# Finding the thickness of a film with (100) faces at which SiGeN2O (P2_1) reaches the wanted band gap

Goal: the thickness of a film with (100) faces at which the band gap of SiGeN2O (P2_1) reaches 4.47 eV, within 0.02 eV. Calculations with HSEsol in the unnamed plane-wave code answer this. The structures used here had been relaxed with PBEsol. The available settings are limited to 4.8, 9.6, 14.4 and 19.2 Å.

We start at 19.2 Å and obtain 4.53 eV. Result of the first run: too high, at the end of the range of settings. The search therefore continues on the one remaining side, with 14.4 Å, which gives 4.48 eV. The target, 4.47 eV, is met within tolerance. Search complete.